We seek the biaxial strain in the (010) plane at which Hf2Ti3C2N3 (Cm) has a mean nearest-neighbour distance of 2.098 Å, within 0.004 Å. The calculations use SevenNet-0 in SevenNet. The available settings are -4.5, -3, -1.5 and 0 %. No others can be used.

The first run is at 0 %. It gives 2.170 Å. The value so far is too high. We know that stretching a crystal usually moves its atoms apart. The next setting is therefore -1.5 %. It gives 2.155 Å. The step helped, but not enough. We continue to -3 %. This gives 2.128 Å. A straight line through the last two runs reaches the target at about -4.7 %. The nearest available setting is -4.5 %. It gives 2.098 Å. The target of 2.098 Å is met within the tolerance. The search stops here.